We asked at which share of As replaced by Sb the band gap of Al2Ga3As4P (Cm) reaches 0.48 eV, to within 0.04 eV, and answered this with PBE+D3 calculations in GPAW. We did not relax the structures again. They had already been relaxed with PBE. The setting can take only the values 0, 25, 50, 75 and 100 %, and no other values were available for the calculations.

The first run, at 75 %, gives 0.24 eV.

The value is below the target. Since one run alone cannot tell us which way to go, we tried 50 % next and obtained 0.36 eV.

A straight line through the last two runs reaches the target at about 25 %. The nearest available setting is 25 %, which gives 0.50 eV.

This is within the tolerance, so the search is complete.